### Finding the strain along [001] under uniaxial stress at which LaScPbO4 (I4mm) reaches a given band gap

At which strain along [001] under uniaxial stress does the band gap of LaScPbO4 (I4mm) reach 1.97 eV, within 0.01 eV? Calculations with PBEsol in VASP 6.6.1 answer this. No setting other than -1.5, 0, +1.5 and +3 % can be run.

Starting at -1.5 %, we obtain 2.12 eV. Since the first run was already at an end of the range and came out too high, all remaining settings lie on one side. +1.5 % is next and gives 1.96 eV.

The target, 1.97 eV, is met within tolerance, and the search ends. Interpolation between the runs gives about +1.31 % for exactly 1.97 eV.